## Finding the biaxial strain in its plane that gives ZrHfSe2S2 (single layer) a chosen film height

The aim is to find the biaxial strain in its plane that brings the film height of ZrHfSe2S2 (single layer) to 3.284 Å within 0.007 Å. We calculate this with PBEsol in GPAW 26.7.0. We compute this quantity only at -2, -1, 0, +1 and +2 %.

The search begins at +1 %, which yields 3.179 Å. This lies below the target, and one point cannot show how the value changes, so a second run follows at 0 %. It gives 3.213 Å. A linear estimate from the last two runs puts the target near -2.1 %, so we run at -2 %, the closest available setting, and obtain 3.282 Å. The result meets the tolerance, and no further runs are needed.